The target is a volume per atom of 14.00 Å³, within 1.00 Å³. There are 12 crystals that contain lead to choose from. Each is calculated in turn with PBE in VASP 6.6.1.

For each candidate, the known mean atomic mass is shown in the table.

```
candidate,structure,mean atomic mass (u)
SnPb3,P-4m2,185.08
ZrFe2PbO6,R3,50.61
HfPbO3,Pbam,86.74
GeSn4Pb3,Pm,146.13
Pb8Te7Se,C2/m,164.36
AuRhPb4,I422,188.11
Si4GePbN8,R3m,36.02
Mo5Ge6Pb,P3m1,93.56
Ba6Sr6Pb4SO3,Fmm2,112.93
ZnPb4Se4S4,R3m,102.95
ZrSiPb2O6,Amm2,62.97
Sn2Pb3SeS4,Cm,106.62
```

Earlier results for crystals that contain lead show a trend. Those with a higher mean atomic mass mostly have a larger volume per atom. We use this to guide the choice.

The search begins with ZnPb4Se4S4. Its volume per atom is 28.32 Å³. Too high. A crystal with a lower mean atomic mass is next. Si4GePbN8 has 36.02 u and gives 9.92 Å³. A straight line through the last two results puts the target at a mean atomic mass of about 50.86 u. Of the candidates left, ZrFe2PbO6 comes nearest, with 50.61 u. It gives 12.29 Å³. A straight line through the last two points suggests a mean atomic mass of about 61.14 u. The candidate left that comes nearest is ZrSiPb2O6, with 62.97 u. It gives 13.88 Å³. ZrSiPb2O6 meets the target with 13.88 Å³. This took four runs.